Finding a target transverse speed of sound among crystals that contain cadmium

The question was which of 9 crystals that contain cadmium had a transverse speed of sound of 1.746 km/s, within 0.040 km/s. We calculated the transverse speed of sound one candidate at a time, with PBEsol in GPAW 26.7.0.

The mean nearest-neighbour distance of every candidate was already known from earlier calculations. Here they are.

\begin{tabular}{lrr}
\hline
candidate & structure & mean nearest-neighbour distance (Å) \\
\hline
MgZn2CdO4 & Pm & 1.99 \\
MgCd2Te2Se & P3m1 & 2.71 \\
Mg2ZnCdTe4 & P-4m2 & 2.73 \\
BeCd2Te2Se & P3m1 & 2.57 \\
AlGaCdS4 & I-4 & 2.31 \\
Cd4SeS3 & P-43m & 2.54 \\
NaCdF3 & cubic perovskite & 2.36 \\
CdSiP2 & I-42d & 2.33 \\
HgCdTe2 & P4/mmm & 2.99 \\
\hline
\end{tabular}

We relied on a trend seen in crystals that contain cadmium. Where the mean nearest-neighbour distance was larger, the transverse speed of sound was mostly lower. The next candidate was picked on that basis.

The first candidate was MgZn2CdO4. Its transverse speed of sound came out as 2.487 km/s.

This was too high. We picked CdSiP2, with a larger mean nearest-neighbour distance of 2.33 Å. The result was 3.183 km/s.

CdSiP2 did not follow the rule. Its result moved away from the target. Mean nearest-neighbour distance alone did not decide the outcome. We continued. As the value is above the target, HgCdTe2 is tried next, having a larger mean nearest-neighbour distance (2.99 Å). It yields 1.615 km/s.

The value fell short, so we moved to a smaller mean nearest-neighbour distance. Mg2ZnCdTe4, at 2.73 Å, gave 1.730 km/s.

That result lay within the tolerance. This was the crystal looked for, found after four runs.